Search over biaxial strain in the (001) plane for a chosen band gap of BaZr2PbO6 (Pmm2)

The aim is to find the biaxial strain in the (001) plane that brings the band gap of BaZr2PbO6 (Pmm2) to 3.18 eV, with a tolerance of 0.02 eV. Runs were done with LDA in VASP 6.6.1. Runs can only be performed at the following settings: -3, -1.5, 0, +1.5 and +3 %.

The first run, at 0 %, gives 3.33 eV. As the result is too high and the direction is not yet clear from one point, -1.5 % was tried as well. This gives 3.49 eV.

The linear estimate based on the last two points is about +1.4 %. Since +1.5 % is the nearest setting that can be used, it was run next and yields 3.19 eV. The result is close enough to the target of 3.18 eV, and three runs were needed in total.